Which of 13 crystals of 5 elements has a formation energy of −2.89 eV/atom, within 0.10 eV/atom? The formation energy is calculated with LDA in VASP, one candidate at a time.

The volume per atom of each candidate is known from earlier calculations:

| candidate | structure | volume per atom (Å³) |
|---|---|---|
| AlGa3AsPN2 | Cm | 15.339 |
| Al3In3SbAs2P3 | P31m | 24.448 |
| BaCaTiRuO6 | Pmmm | 11.661 |
| Na2SnBiAsS6 | P3 | 22.434 |
| ZrHfTeSO2 | P2_1 | 16.171 |
| Zn8Cd2TeSe4S5 | Pm | 21.692 |
| MgZnCd4SeS5 | Pm | 23.252 |
| ZrHfCo4Si3Ge | Amm2 | 13.067 |
| LiY3TeSeS3 | P-6 | 34.476 |
| BaSrZrHfO6 | F-43m | 13.925 |
| KHgCO3F | P-6m2 | 13.992 |
| Sc4ZrHfSi2O14 | Cm | 12.616 |
| Cr3Ag3Te3Se2S | Cm | 20.837 |

In earlier results for crystals of 5 elements, the formation energy is mostly higher where the volume per atom is larger. Candidates are chosen accordingly.

Starting with ZrHfCo4Si3Ge gives −0.81 eV/atom.

This is too high, so a crystal with a smaller volume per atom comes next: BaCaTiRuO6, with 11.661 Å³. It gives −2.86 eV/atom.

The value falls inside the tolerance, so the search stops with this crystal.